**Screening crystals that contain selenium by band gap**

Using GPAW 26.7.0 at the PBE+D3(BJ) level, we looked for a crystal among 13 crystals that contain selenium whose band gap is 2.004 eV, within 0.070 eV, one calculation at a time. The crystal structures had been relaxed beforehand with PBEsol. The table lists the known mean atomic mass of every candidate.

| candidate | mean atomic mass (u) |
|---|---|
| Cd2Hg3Te4Se (Imm2) | 141.6 |
| MgZnCd2Se4 (Amm2) | 78.8 |
| InAgSe2 (P3m1) | 95.2 |
| CdSe (wurtzite) | 95.7 |
| ZnCdSe2 (R3m) | 83.9 |
| Cu2HgSnSe4 (I-42m) | 95.3 |
| MgCuSe2 (R3m) | 61.4 |
| Mg4Te2SeS (Amm2) | 57.9 |
| Hg2SeS (Pmn2_1) | 128.1 |
| MgCdSe2 (P3m1) | 73.7 |
| Mg2SeS (R-3m) | 39.9 |
| Zn3CdTe3Se (P3m1) | 96.3 |
| Cu2GeSe3 (Imm2) | 72.8 |

For crystals that contain selenium, earlier results show that a higher mean atomic mass mostly goes with a smaller band gap. The choice of candidate follows this.

For Zn3CdTe3Se, the first candidate, the band gap is 0.311 eV. That is too low, so next is a crystal with a lower mean atomic mass: Mg2SeS, at 39.9 u. It gives 2.000 eV. This crystal matches the target of 2.004 eV, and the search stops.